This record asks which of 11 crystals with the half-Heusler structure has a bulk modulus of 58.5 GPa, to within 4.0 GPa. The bulk modulus is calculated for one candidate at a time with LDA in GPAW 26.7.0.

Previous calculations supply the mean nearest-neighbour distance of each candidate, shown in the table that follows.

```json
[
  {"candidate": "HfPdPb", "mean nearest-neighbour distance (Å)": 2.730},
  {"candidate": "TiAlAu", "mean nearest-neighbour distance (Å)": 2.595},
  {"candidate": "TiCoAs", "mean nearest-neighbour distance (Å)": 2.379},
  {"candidate": "ZrAlAu", "mean nearest-neighbour distance (Å)": 2.687},
  {"candidate": "YCdPb", "mean nearest-neighbour distance (Å)": 2.959},
  {"candidate": "ZnGaAu", "mean nearest-neighbour distance (Å)": 2.582},
  {"candidate": "MgZnSn", "mean nearest-neighbour distance (Å)": 2.715},
  {"candidate": "CaLiBi", "mean nearest-neighbour distance (Å)": 3.057},
  {"candidate": "MgNiP", "mean nearest-neighbour distance (Å)": 2.378},
  {"candidate": "ScPdSb", "mean nearest-neighbour distance (Å)": 2.697},
  {"candidate": "HfPdSi", "mean nearest-neighbour distance (Å)": 2.582}
]
```

Among crystals with the half-Heusler structure, a larger mean nearest-neighbour distance has mostly gone with a lower bulk modulus in earlier results. The search used this as a guide.

1. A first calculation for HfPdSi returns 168.8 GPa.
2. The value is above the target, so CaLiBi is chosen for its larger mean nearest-neighbour distance of 3.057 Å. Its result is 31.6 GPa.
3. Taking the last two results as points on a straight line places the target at a mean nearest-neighbour distance near 2.964 Å. With 2.959 Å, YCdPb is the nearest remaining candidate. It gives 57.9 GPa.

The result lies within the tolerance, which makes this the crystal being looked for.